The search is for a crystal among 12 crystals that contain silicon whose transverse speed of sound is 6.244 km/s within 0.100 km/s. Calculations with PBEsol in Quantum ESPRESSO 7.5 are done for one candidate at a time.

Values of volume per atom known from earlier calculations are listed below for each candidate:

```
candidate,structure,volume per atom (Å³)
TiSi3C4,Amm2,10.963
W3Si,Pm-3n,14.697
HfSiSe,P4/nmm,17.741
NiIrSi4,P4/mmm,14.117
Si7C,P-43m,17.154
Si4PbC5,I-4,11.514
Si3GeO8,R-3,7.643
Sr2Si,antifluorite,35.710
MgSiN2,I-42d,10.623
ZrSiGe4N8,R3m,10.326
HfTi3Ni4Si4,P-43m,14.461
HfPdSi,Pnma,15.860
```

Among crystals that contain silicon, transverse speed of sound mostly falls as volume per atom rises according to earlier results. This trend was used to pick the next candidate. Starting with HfTi3Ni4Si4, a value of 3.913 km/s is found. This is too low, so a crystal with a smaller volume per atom is taken next: Si3GeO8, with a volume per atom of 7.643 Å³. It gives 6.245 km/s. This crystal meets the tolerance and is the one that was looked for.